Which of 14 point defects in crystals that contain boron has a change in volume per atom of 11.059 %, within 0.500 %? To answer this, we calculate the change in volume per atom with LDA in Quantum ESPRESSO 7.5, one candidate at a time.

The table below lists the distance to the site's neighbours of each candidate, taken from earlier calculations.

| candidate | crystal structure | defect | mean distance to neighbours (Å) |
|---|---|---|---|
| YB6 | Pm-3m | 16.7% C | 1.620 |
| BPS4 | I222 | 25% Ge, +2.4% biaxial strain in the (001) plane | 2.213 |
| AlB5N6 | Cm | P-doped, cell of 48 atoms | 1.832 |
| ScRh3B | Pm-3m | 25% C | 1.994 |
| MoB2 | P6_3/mmc | 12.5% C | 1.693 |
| B2PN | P-4m2 | 25% Si | 2.038 |
| CsZnBP2O8 | P-1 | As-doped, cell of 26 atoms | 1.709 |
| Fe2CoNiB4 | Pm | 25% Al | 2.336 |
| LaNiBN | P4/nmm | Zn-doped, cell of 32 atoms | 2.170 |
| NbBO4 | I4_1/amd | W-doped, cell of 36 atoms | 2.035 |
| B2SbAs | R3m | 14.3% S | 2.056 |
| Fe2B | I4/mcm | 25% Ga | 2.264 |
| YB4 | P4/mbm | C-doped, cell of 40 atoms | 1.657 |
| LaYRh6B2 | P4/mmm | 16.7% Ir | 2.091 |

In earlier results for point defects in crystals that contain boron, the distance to the site's neighbours and the change in volume per atom have mostly risen together, so that a larger distance to the site's neighbours usually means a larger change in volume per atom. We follow this pattern when choosing the next candidate.

For the first candidate, As-doped CsZnBP2O8, the change in volume per atom is 1.987 %. As the value falls short of the target, a crystal with a larger distance to the site's neighbours is chosen next. This is B2SbAs with 14.3% S, at 2.056 Å, and the result is -0.882 %. B2SbAs with 14.3% S does not behave as the rule of thumb predicts, since its result moved away from the target. So other factors besides the distance to the site's neighbours play a part, and the search continues. As the value falls short of the target, a crystal with a larger distance to the site's neighbours is chosen next. This is Fe2CoNiB4 with 25% Al, at 2.336 Å, and the result is 16.105 %. Joining the last two results with a straight line points to a distance to the site's neighbours near 2.253 Å. The closest remaining candidate is Fe2B with 25% Ga, at 2.264 Å, which yields 11.214 %. This matches the target within the tolerance, so this crystal is the one we were looking for.